The question is which pressure brings the mean nearest-neighbour distance of SnSiO4 (Pmmm) to 1.872 Å within 0.003 Å. It is answered by runs with PET-OMat-S in UPET 0.3.1. The available settings are limited to 0, 5, 10 and 20 GPa.

At 0 GPa, the first calculation gives 1.895 Å. So far the value is too high. It is known that pressure usually brings the atoms closer together. This points to 5 GPa as the next setting. The result is 1.880 Å. The linear estimate from the last two runs is about 7.7 GPa. The next run uses the nearest available setting, 10 GPa, and gives 1.867 Å. The target 1.872 Å is bracketed by two neighbouring settings, 5 GPa and 10 GPa. Both results lie outside the tolerance. So no setting is found. The closest is 10 GPa, which gives 1.867 Å. Linear interpolation suggests about 8.1 GPa.